The aim is to find the pressure at which the volume per atom of ThFe2 (cubic Laves) reaches 16.8 Å³, to within 0.1 Å³. Calculations with MACE-MPA-0 in MACE 0.3.16 are used for this. Only the following settings can be calculated: 0, 3, 6, 9 and 12 GPa.

First run: 16.4 Å³ at 3 GPa. 0 GPa is chosen next because the value is too low and pressure lowers the volume per atom. It gives 16.8 Å³. That is close enough to 16.8 Å³, and the search finishes here.